**Picking a candidate from crystals of space group P3m1 that contain phosphorus with a given volume per atom**

The question is which of 8 crystals of space group P3m1 that contain phosphorus has a volume per atom of 32.827 Å³, within 0.600 Å³. The volume per atom is calculated with SevenNet-0 in SevenNet, one candidate at a time. Here are the candidates with their mean atomic mass, which is known beforehand.

```
candidate  mean atomic mass (u)
In3Sb2P                     103
Na3Li3P2                     19
InBPN                        43
GaIn2As2P                    80
Ga3SbAsP                     73
AlBPN                        21
GaBPN                        31
AlGaSbP                      62
```

Looking at earlier results for crystals of space group P3m1 that contain phosphorus, the ones with a higher mean atomic mass mostly show a larger volume per atom, so the mean atomic mass serves as a guide in the choice.

For AlBPN, the first one tried, the volume per atom is 11.610 Å³. That is too low, so the next candidate should have a higher mean atomic mass: In3Sb2P, with 103 u. It gives 33.110 Å³. So this crystal is the one, found after two runs.